Finding the strain along [001] under uniaxial stress that gives SnO2 (rutile) the wanted volume per atom

We want to know at what strain along [001] under uniaxial stress the volume per atom of SnO2 (rutile) comes to 12.10 Å³, give or take 0.01 Å³. To find out, we run LDA in SIESTA. Calculations are limited to this set: -3, -1.5, 0, +1.5 and +3 %.

The first setting is +3 %, which gives 12.28 Å³.

We know that stretching a crystal usually gives it more volume. With the current value too high, that points towards 0 %, and the run there gives 12.19 Å³.

A straight line through the last two runs reaches the target at about -3.0 %. The nearest setting available is -3 %, which gives 12.10 Å³.

With 12.10 Å³ at -3 %, we are within tolerance, so the search ends here after three runs.